## Target volume per atom for TaNbW2S8 (Pmm2): a scan over biaxial strain in the (010) plane

The aim is to find the biaxial strain in the (010) plane at which the volume per atom of TaNbW2S8 (Pmm2) reaches 19.44 Å³, within 0.07 Å³. Calculations with PBE+D3(BJ) in GPAW 26.7.0 answer this. Only the settings 0, +1.5, +3 and +4.5 % were available for the runs.

The first run, at 0 %, gives 18.06 Å³. The value obtained so far is too low. Since stretching a crystal usually gives it more volume, the search moves to +3 %. This run gives 19.03 Å³. A linear estimate from the last two points puts the target near +4.3 %. We run at +4.5 %, the closest setting available. The result is 19.47 Å³. This value meets the target of 19.44 Å³ within the tolerance. The search is complete.